We have been working through 9 films that contain molybdenum to find one with a density of states near the Fermi level of 0.57 states/eV per atom, within 0.01 states/eV per atom, by calculating the density of states near the Fermi level of each candidate in turn with PBEsol in Quantum ESPRESSO.

The table below lists the mean nearest-neighbour distance of the candidates, taken from calculations carried out earlier.

| candidate | crystal structure | film | mean nearest-neighbour distance (Å) |
|---|---|---|---|
| Ru2W4Mo3(001) | – | 14 Å, Ru at the surface | 2.63 |
| TiTaMo2(010) | – | 9 Å, Ta at the surface | 2.64 |
| WMoO4(100) | Cmmm | 10.5 Å | 1.94 |
| RuMoSi(110) | half-Heusler | 8.1 Å | 2.41 |
| NbMoAs2(10-10) | P-3m1 | 14.4 Å | 2.52 |
| Nb3W2Mo4(10-10) | – | 12 Å, W at the surface | 2.62 |
| WMo3N4(11-20) | P-6m2 | 5.7 Å | 2.06 |
| NiPtMo(100) | Imm2 | 5.4 Å | 2.49 |
| Nb2WMo2(0001) | R-3m | 9.2 Å | 2.62 |

Among films that contain molybdenum, a larger mean nearest-neighbour distance has generally gone together with a higher density of states near the Fermi level in earlier results, so the search was steered accordingly. For WMoO4(100), the first candidate, the density of states near the Fermi level turned out to be 0.41 states/eV per atom. With the value below the target, we moved to WMo3N4(11-20), whose mean nearest-neighbour distance of 2.06 Å is larger, and found 0.57 states/eV per atom. The search therefore stopped with this crystal as the one being looked for.